At which biaxial strain in the (100) plane does the band gap of SiGeSnN4 (Pm) reach 1.558 eV, within 0.008 eV? This is determined by calculations with PBEsol in Quantum ESPRESSO. No settings other than -3.6, -2.4, -1.2 and 0 % can be run.

The search begins at 0 %, which gives 1.719 eV. -2.4 % was chosen next, because the first run, made at one end of the range, had given a value that was too high and left settings on only one side. It gave 1.642 eV. The last step went the right way but not far enough, so -3.6 % is tried next. It gives 1.560 eV. The value is within the tolerance, and the search was stopped here, after three runs.